At which biaxial strain in the (001) plane does the in-plane stress of BaTi2O5 (C2/m) reach -3.453 GPa, within 0.600 GPa? This section answers the question with PBE calculations in VASP 6.6.1. The set of allowed settings is limited to -3, -1.5, +1.5 and +3 %.

We start at +3 %. This gives 6.143 GPa. At this point the value is too high. It is known that more stretching needs more tensile stress, so the search moves to +1.5 %. The result there is 3.203 GPa. From the last two runs, a linear estimate gives about -1.9 %. The run at -1.5 %, the nearest setting available, yields -3.363 GPa. This is within the tolerance, so the search ends after three runs.

Here is an overview of all the runs, given in the same order as they were made.

| strain (%) | in-plane stress (GPa) |
|---|---|
| 3 | 6.143 |
| 1.5 | 3.203 |
| -1.5 | -3.363 |